## Which of the crystals that contain phosphorus has the wanted band gap

Calculations with PBEsol, run in VASP 6.6.1, are used here to find which of 11 crystals that contain phosphorus has a band gap of 1.441 eV, within a tolerance of 0.060 eV, testing one candidate at a time. The mean atomic mass of every candidate is already known and is listed in the table below.

```
candidate	mean atomic mass (u)
AlGa2P3 (Cc)	43.2
ZnCuP (half-Heusler)	53.3
GaIn3Sb2P2 (Cmm2)	90.0
V4AsPC2 (P-6m2)	41.7
Sc4SbP3 (Pm-3m)	49.3
Al6PN5 (P31m)	21.9
Al2GaInBP5 (R3m)	40.4
Ta2NbPN2 (Pm)	85.6
Na9SbP2 (Immm)	32.6
AlP (zinc blende)	29.0
ZnP2 (P4_32_12)	42.4
```

In earlier results for crystals that contain phosphorus, the mean atomic mass and the band gap have mostly moved in opposite directions, so that a higher mean atomic mass meant a smaller band gap. The search follows this trend. The calculation for V4AsPC2, the first candidate, gives 0.000 eV. Since the value falls short, the search moves to Al6PN5, whose mean atomic mass of 21.9 u is lower. It gives 3.147 eV. Following a straight line through the latest pair of results gives a mean atomic mass of about 32.6 u. At 32.6 u, Na9SbP2 is the closest candidate left, and it gives 0.552 eV. A linear estimate from the two latest results suggests a mean atomic mass of roughly 28.9 u. Among those not yet tried, AlP is nearest, with 29.0 u. Its result is 1.450 eV. That result lies within the tolerance, which makes this crystal the one being sought. The search ends after four runs.